The question is which pressure brings the lattice parameter c of Mg3ZnO4 (P4/mmm) to 8.182 Å, within 0.010 Å. It is answered by PBEsol calculations carried out with the unnamed code. Runs are available at 0, 5, 10 and 20 GPa and at no intermediate or further settings.

A first run at 5 GPa results in 8.370 Å.

So far the result is too high. From physics, pressure usually shortens the lattice parameters. Accordingly, 20 GPa was run next, and it gave 8.179 Å. This meets the target within the tolerance. The search stops here, with two runs made in total.